We look for the biaxial strain in the (110) plane that brings the minimum direct gap of Sr2GaSbO6 (Fm-3m) to 1.21 eV. A deviation of 0.03 eV is allowed. The method is PBEsol, in Quantum ESPRESSO 7.5. The available settings are -1, 0, +1 and +2 %, and no others.

We begin at 0 % and get 1.07 eV.

This is too low. One run does not show which way to go. So a second run is made at +1 %. It gives 0.89 eV.

A linear estimate from the last two runs gives about -0.8 %. The closest setting we can use is -1 %. The result is 1.21 eV.

This is within the tolerance of the target value. We stop here after three runs.